# Finding the biaxial strain in the (001) plane that gives Si3GeO8 (Cmmm) the wanted density

The question is at which biaxial strain in the (001) plane the density of Si3GeO8 (Cmmm) comes to 4.40 g/cm³, within 0.01 g/cm³. It is settled by rigid-ion Morse calculations run in LAMMPS. Calculations are available at -1.5, 0, +1.5 and +3 % and at no other settings.

A first calculation at 0 % yields 4.58 g/cm³. Current result too high, and stretching a crystal usually lowers its density, so the search moves to +3 %. Result: 4.40 g/cm³. Close enough to 4.40 g/cm³, and the search stops here.